For TiO2 (C2/m), the biaxial strain in the (001) plane is varied until the density comes to 3.963 g/cm³, within 0.010 g/cm³. The calculations use LDA in Quantum ESPRESSO 7.5. The available settings are -3, -1.5, 0, +1.5 and +3 %, and runs at any other setting are not possible.

A first calculation at +3 % yields 3.683 g/cm³. The current value is too low. Since stretching a crystal usually lowers its density, the next run uses +1.5 %, which gives 3.755 g/cm³. The last two results, joined by a straight line, reach the target at about −2.8 %. At −3 %, the nearest available setting, the result is 3.959 g/cm³. This is within the tolerance, and the search ends after three runs.